**Setting the density of Y3InN4 (R-3m) by biaxial strain in the (0001) plane**

Which biaxial strain in the (0001) plane gives Y3InN4 (R-3m) a density of 6.14 g/cm³? A deviation of up to 0.02 g/cm³ is accepted. The density is calculated with PBE in the unnamed plane-wave code. Runs are possible only at -2.4, -1.2, 0, +1.2 and +2.4 %.

The first setting tried is 0 %. It yields 6.35 g/cm³. So far the result is too high. We know that stretching a crystal usually lowers its density. That points to +1.2 %, which gives 6.24 g/cm³. The linear estimate from the last two runs is about +2.3 %. We take +2.4 %, the nearest available, and obtain 6.13 g/cm³. This is within the tolerance. The search ends.

The table lists all runs in the order they were made.

| strain (%) | density (g/cm³) |
|---|---|
| 0 | 6.35 |
| 1.2 | 6.24 |
| 2.4 | 6.13 |